## A numerical search through silver-doped crystals for a wanted change in volume per atom

I want to find, among 8 silver-doped crystals, one with a change in volume per atom of -0.41 %, within 0.08 %. I compute the candidates one after another with r2SCAN in the unnamed code. Known values of the distance to the site's neighbours, from earlier calculations, for each candidate:

```
candidate  crystal structure                      defect  mean distance to neighbours (Å)
VIr3                  I4/mmm  Ag-doped, cell of 32 atoms                             2.76
Mg2Zn5O7                 R3m  Ag-doped, cell of 42 atoms                             2.21
Mg2GeO4               spinel  Ag-doped, cell of 56 atoms                             2.23
Cd2SnO4                 Pbam  Ag-doped, cell of 28 atoms                             2.38
MgSiP2                 I-42d  Ag-doped, cell of 40 atoms                             2.51
ZnTe                wurtzite  Ag-doped, cell of 36 atoms                             2.74
Zn7CdS8                 P3m1  Ag-doped, cell of 64 atoms                             2.47
CaNi4O8                 R-3m  Ag-doped, cell of 26 atoms                             2.11
```

For silver-doped crystals, earlier results show the distance to the site's neighbours and the change in volume per atom mostly moving in opposite directions: a larger distance to the site's neighbours, a smaller change in volume per atom. I choose the candidates with this in mind.

1. Run 1: Ag-doped Cd2SnO4, with a change in volume per atom of 0.10 %.
2. Since the result exceeds the target, I choose Ag-doped MgSiP2, with a larger distance to the site's neighbours of 2.51 Å. It yields -0.49 %.

With this crystal the target is met, and I end the search after two runs.